Strain along [001] under uniaxial stress as a control on the volume per atom of SiGe2C (Cm)

Using PET-MAD-S 1.6 in UPET 0.3.1, we look for the strain along [001] under uniaxial stress that brings the volume per atom of SiGe2C (Cm) to 16.14 Å³, allowing a tolerance of 0.02 Å³. Calculations are available only at the following settings: 0, +1.5, +3 and +4.5 %.

A first calculation at 0 % gives a value of 16.01 Å³. The current value is too low, and the physics offers a clear guide here: stretching a crystal usually gives it more volume. Following this, the search turns to +3 %, where the value is 16.24 Å³. From a linear estimate based on the last two runs, the target should lie near +1.7 %. A run at the nearest available setting, +1.5 %, gives 16.13 Å³. That result is close enough to the target, so no further runs are needed. In total the search took three runs.